**A search over crystals of space group I-42m for a chosen volume per atom**

We search 11 crystals of space group I-42m for a volume per atom of 21.97 Å³, allowing a deviation of 0.70 Å³. The calculations, one candidate at a time, use SevenNet-l3i5 in SevenNet.

For each candidate we already know the mean atomic mass, as listed below.

| candidate | mean atomic mass (u) |
|---|---|
| SrSc2ZrO6 | 36.48 |
| CdCu2SnS4 | 60.81 |
| KLaSn2O6 | 51.14 |
| SrCaTi2O6 | 31.94 |
| ZnCdHg2Te4 | 136.17 |
| NaMn2InSe4 | 70.45 |
| BaTiAl2O6 | 33.52 |
| CdCu2SnSe4 | 84.26 |
| BaZrAl2Se6 | 75.63 |
| ZnCu2SiTe4 | 91.37 |
| ZrCdCu2Se4 | 80.83 |

For crystals of space group I-42m, earlier results suggest that a higher mean atomic mass mostly goes with a larger volume per atom. This trend helps us decide which candidate to try next.

We start with SrSc2ZrO6, whose volume per atom comes out as 12.78 Å³. Too low. A crystal with a higher mean atomic mass should bring us closer, so we try NaMn2InSe4 with 70.45 u, which gives 28.56 Å³. A straight line through the last two results puts the target at a mean atomic mass of about 56.26 u. Of the candidates left, CdCu2SnS4 is closest, at 60.81 u. It gives 21.78 Å³. The search among the crystals is complete, since this one meets the target of 21.97 Å³.